**Setting the biaxial strain in the (0001) plane to match a wanted density for Nb2Se3S (P-6m2)**

We want to find the biaxial strain in the (0001) plane at which Nb2Se3S (P-6m2) has a density of 6.02 g/cm³, give or take 0.01 g/cm³. The runs use PBE+D3(BJ) in VASP. The set of settings that can be run is fixed to 0, +0.5, +1 and +1.5 %.

To begin, we calculate at 0 %. The result is 6.11 g/cm³. We know that stretching a crystal usually lowers its density. With the current value too high, the workflow steps to +0.5 % and obtains 6.07 g/cm³.

Going by a straight line through the two latest results, the target should be at roughly +1.13 %. So we take +1 %, the nearest available, and obtain 6.02 g/cm³. The result falls within the tolerance, which completes the search.

Every run so far appears in the table below, in the order in which it was made.

```
strain (%)  density (g/cm³)
0                      6.11
0.5                    6.07
1                      6.02
```